The aim is to find the biaxial strain in the (001) plane at which ZrTiO4 (I-4m2) has a strain normal to the plane of 1.2 %, to within 0.2 %. Each trial setting is calculated with PBEsol using SIESTA. Runs are available at -1.6, -0.8, +0.8 and +1.6 % and at no other settings.

We begin at +0.8 % and obtain -1.1 %.

The value obtained so far is too low. Since a crystal that is stretched in a plane usually gets thinner across it, the next run uses -0.8 %, which gives 1.1 %.

This is within the tolerance, so the search is complete.